At which share of S replaced by Te does the mean nearest-neighbour distance of HfS2 (single layer) come to 2.750 Å, within 0.020 Å? To answer this, PET-OMAD-S calculations are run in UPET 0.3.1 at several settings. Calculations are possible at 0, 12.5, 50, 87.5 and 100 %. Settings in between these values are not covered.

A first run is made at 0 %. It gives 2.531 Å.

The first run used the setting at one end of the available range, and its result was too low. Only settings on one side of it remain, so the next run uses 50 %, which gives 2.638 Å.

The last step helped without going far enough, so the search goes on to 100 %. There the result is 2.866 Å.

A straight line through the last two runs reaches the target at about 75 %. The nearest available setting is 87.5 %, which gives 2.749 Å.

This result is within the tolerance, so the search ends here.